Among 14 films that contain boron, we look for one whose electron affinity equals 3.3 eV to within 0.1 eV. The electron affinity is calculated with r2SCAN in VASP 6.6.1, one candidate after another.

From earlier calculations we already know the mean nearest-neighbour distance of each candidate, as listed in the following table.

| candidate | crystal structure | film | mean nearest-neighbour distance (Å) |
|---|---|---|---|
| AlB2N3(010) | Cc | 12.1 Å | 1.5069 |
| InBSb2(11-20) | P3m1 | 4.0 Å | 2.3560 |
| B5SbAs4(11-20) | R3m | 3.4 Å | 1.9938 |
| AlBN2(11-20) | R3m | 4.3 Å | 1.5697 |
| B2Te5(100) | I4/m | 7.6 Å | 2.3397 |
| B3AsP2(11-20) | P3m1 | 8.1 Å | 1.9425 |
| GaBP2(11-20) | R3m | 7.1 Å | 2.0352 |
| InBP2(11-20) | R3m | 5.4 Å | 2.0745 |
| SrB6(311) | Pm-3m | 5.0 Å | 1.8337 |
| GaBN2(11-20) | P3m1 | 7.2 Å | 1.6033 |
| B3SbAs2(11-20) | P3m1 | 3.5 Å | 2.0114 |
| Al2BAs3(010) | Imm2 | 17.1 Å | 2.2265 |
| ScBN2(11-20) | P3m1 | 6.1 Å | 1.6131 |
| B3Sb2As(100) | Imm2 | 7.2 Å | 2.1072 |

For films that contain boron, earlier results suggest that the mean nearest-neighbour distance and the electron affinity tend to rise together: a larger mean nearest-neighbour distance mostly comes with a larger electron affinity. This helps us choose among the candidates.

For the first candidate, Al2BAs3(010), the electron affinity comes to 4.0 eV.

Since the result is too high, B3SbAs2(11-20) comes next. Its mean nearest-neighbour distance of 2.0114 Å is smaller. The calculation gives 4.1 eV.

Against the rule of thumb, the result for B3SbAs2(11-20) moved away from the target, so the mean nearest-neighbour distance alone does not settle the matter. We proceed with the next step. As the last result is too high, we pick B3AsP2(11-20), whose mean nearest-neighbour distance of 1.9425 Å is smaller, and find 4.9 eV.

The result for B3AsP2(11-20) moved away from the target, against the rule of thumb, so the mean nearest-neighbour distance is evidently not all that counts. We nevertheless continue the search. As the last result is too high, we pick AlBN2(11-20), whose mean nearest-neighbour distance of 1.5697 Å is smaller, and find 3.3 eV.

With this result inside the tolerance, we have found the crystal we were looking for.